**Search for the share of Al replaced by Ga at which Al2O3 (R-3c) reaches a target longitudinal speed of sound**

At which share of Al replaced by Ga does the longitudinal speed of sound of Al2O3 (R-3c) reach 7.5 km/s, within 0.2 km/s? Calculations with r2SCAN in VASP answer this. The available settings are limited to 0, 25, 50, 75 and 100 %.

At 25 % the result is 9.8 km/s. This is too high, and one run does not show which way to go. A second run at 50 % gives 8.9 km/s.

By a straight line through the last two runs, the target lies near 89 %. At 100 %, the nearest available setting, the result is 7.6 km/s. The result is within the tolerance, and the search stops.